Finding the strain along [110] under uniaxial stress that gives Si2GeSn (P-4m2) a target mean nearest-neighbour distance

The question here is at which strain along [110] under uniaxial stress the mean nearest-neighbour distance of Si2GeSn (P-4m2) reaches 2.5083 Å, within 0.0007 Å. We answer it with PBE calculations in CP2K. The set of settings that can be run is fixed to -1.6, -0.8, 0, +0.8 and +1.6 %.

The first run, at 0 %, gives 2.5054 Å. The current result is too low. It is known that stretching a crystal usually moves its atoms apart, so the search continues with +1.6 %. This gives 2.5125 Å. From the last two runs, a linear estimate lands at about +0.65 %. The closest setting we have is +0.8 %. There the value is 2.5088 Å. That is close enough to 2.5083 Å, and the search ends after three runs.

The runs described above are collected below in the order they were made.

| strain (%) | mean nearest-neighbour distance (Å) |
|---|---|
| 0 | 2.5054 |
| 1.6 | 2.5125 |
| 0.8 | 2.5088 |